Calculations with r2SCAN, run in GPAW 26.7.0, are used to find the pressure that gives NbN (WC type) a lattice parameter c of 2.8576 Å within 0.0010 Å. Runs can be carried out at the following settings only: 0, 3, 6, 9 and 12 GPa.

The first run, at 0 GPa, gives 2.8719 Å. As pressure usually shortens the lattice parameters, and the present result is too high, the setting 6 GPa lies on the appropriate side. Its run gives 2.8573 Å. Since this is within the tolerance, the search is closed, having taken two runs in total. Interpolating between the runs gives about 5.88 GPa for a value of exactly 2.8576 Å.